Among 13 films that contain zinc, the aim is to find one whose ionisation energy is 5.423 eV, within 0.040 eV. Each candidate is calculated in turn with PBEsol+D3(BJ) using GPAW 26.7.0. The crystal structures had been relaxed with PBEsol before these calculations.

The following values of band gap come from earlier calculations on the candidates.

```
candidate              crystal structure                    film  band gap (eV)
Zn2Hg2TeS3(11-20)                      –  8 Å, Te at the surface          1.473
KLiZnS2(100)                       I-4m2                   7.8 Å          2.622
ZnCd2SeS2(010)                      Imm2                  18.2 Å          1.325
MgZn3O4(11-20)                      P3m1                   6.5 Å          1.776
ZnSiO3(100)                         C2/m                  11.8 Å          1.522
MgZn2SeS2(11-20)                    P3m1                   7.8 Å          2.487
ZnCdSeS(11-20)                       R3m                   8.1 Å          1.748
Zn3HgS4(010)                          Cm                   5.8 Å          2.166
ZnBe3Cd2Te3Se3(10-10)               P31m                  18.3 Å          1.582
LiZnP(110)                             –  8 Å, Li at the surface          1.276
ZnS(11-20)                      wurtzite                   7.6 Å          2.715
MgZnTe2(11-20)                      P3m1                  11.0 Å          2.082
ZnSiN2(11-20)                       P3m1                   9.1 Å          1.078
```

In earlier results for films that contain zinc, band gap and ionisation energy have mostly risen together, a larger band gap going with a higher ionisation energy. This helps decide which candidate to try.

For the first candidate, ZnSiO3(100), the result is 6.423 eV. To bring the value down, a crystal with a smaller band gap is chosen: ZnSiN2(11-20), at 1.078 eV. It gives 5.167 eV. On a straight line through the two latest results, the target corresponds to a band gap near 1.168 eV. Next is LiZnP(110), the closest of those left at 1.276 eV. It gives 4.049 eV. Contrary to the rule of thumb, LiZnP(110) took the value further from the target. The band gap is evidently not the only factor, and the search goes on. To bring the value up, a crystal with a larger band gap is chosen: Zn2Hg2TeS3(11-20), at 1.473 eV. It gives 5.445 eV. That matches the target of 5.423 eV, and the search stops with this crystal.